We want to know the biaxial strain in the (001) plane at which GaIn3As2P2 (Cm) has a volume per atom of 25.75 Å³, to within 0.06 Å³. The runs below were done with PBEsol in Quantum ESPRESSO. Keep in mind that runs exist for 0, +1.5, +3 and +4.5 % only.

At +3 %, the first run gives 26.15 Å³. Given that the value is too high and that stretching a crystal usually gives it more volume, the appropriate next setting is +1.5 %. It yields 25.73 Å³.

With this result the target of 25.75 Å³ is met, and the search ends. Interpolation between the runs places an exact 25.75 Å³ at about +1.57 %.